The question here concerns Si2CO6 (C2): what strain along [010] under uniaxial stress brings its transverse strain to -0.53 %, give or take 0.05 %? Calculations with PBE, carried out in VASP, provide the answer. For this question we are restricted to runs at -2, -1, +1 and +2 %.

The first run, at -1 %, gives 0.25 %. The result up to this point is too high. It is known that a crystal that is stretched in one direction usually shrinks across it, so the setting has to be shifted accordingly, and with +2 % the calculation gives -0.52 %. The result is close enough to the target value of -0.53 % to fall within the tolerance, and the search is complete after two runs.